The target is a mean nearest-neighbour distance of 2.77 Å, with a tolerance of 0.04 Å. There are 10 crystals of three elements to choose from. Each mean nearest-neighbour distance comes from a PBEsol calculation in Quantum ESPRESSO.

Each candidate has a known mean atomic mass. These values are listed here.

\begin{tabular}{lr}
\hline
candidate & mean atomic mass (u) \\
\hline
TaNbSe5 (P2/m) & 96 \\
Ti3VO6 (R3) & 29 \\
CsLiF2 (P4/mmm) & 44 \\
Zn4TeS3 (P3m1) & 61 \\
Hf2CoPd (Heusler) & 131 \\
ScAl2F9 (P4/mmm) & 22 \\
IrSiGe (P6\_3/mmc) & 98 \\
K2LiAs (P6\_3/mmc) & 40 \\
Hf2TiN3 (C2/m) & 74 \\
GaH2F (P4/mmm) & 23 \\
\hline
\end{tabular}

Among crystals of three elements, a higher mean atomic mass usually goes with a larger mean nearest-neighbour distance. The search uses this to pick the next candidate.

1. The search starts with TaNbSe5. The result is 2.43 Å.
2. The result is below the target. The next candidate should have a higher mean atomic mass. That is Hf2CoPd, at 131 u, which gives 2.77 Å.

The result is within the tolerance of the target. This crystal is the answer, found after two runs.